Calculations with PBE in Quantum ESPRESSO 7.5 are used to find the pressure at which LiNbS2 (P6_3/mmc) has a mean nearest-neighbour distance of 2.4540 Å, within 0.0030 Å. Calculations can be performed at 0, 2, 4 and 8 GPa only.

The first run, at 0 GPa, gives 2.5168 Å. It is known that pressure usually brings the atoms closer together. As the value so far is too high, 2 GPa is the appropriate next setting. It yields 2.5018 Å. The linear estimate from the last two runs is about 8.4 GPa. The run at 8 GPa, the closest available setting, gives 2.4521 Å. This is within the tolerance of the target, and the search ends after three runs.